Finding the biaxial strain in the (111) plane that gives ZnSe (zinc blende) a chosen minimum direct gap

We want the biaxial strain in the (111) plane at which ZnSe (zinc blende) has a minimum direct gap of 2.11 eV, give or take 0.02 eV, and find it with G0W0@PBE in VASP. For the structures, we used geometries relaxed with PBE. Only the settings 0, +1, +2 and +3 % are available for runs.

The first run, at +2 %, gives 1.84 eV.

This is below the target. With only one point, the direction is not yet clear, so we try 0 % next, which gives 2.10 eV.

That is within the tolerance, and the search is complete.